The question considered here is which biaxial strain in the (100) plane brings the mean nearest-neighbour distance of AlAg2Pt2As (P4mm) to 2.5774 Å, to within 0.0005 Å. It is answered by calculations in UPET 0.3.1 with PET-OMat-S. Runs were possible at -1, -0.5, 0, +0.5 and +1 % only, and the discussion below is confined to these settings.

Beginning at −1 %, the first run returns 2.5702 Å.

At −0.5 %, the calculation gives 2.5742 Å. This setting was selected because the preceding value was too low and because stretching a crystal usually moves its atoms apart.

A linear estimate based on the last two runs places the target near −0.10 %. The closest setting that can be used is 0 %, and there the result is 2.5773 Å.

The result agrees with the target of 2.5774 Å to within the tolerance, so no further runs are required.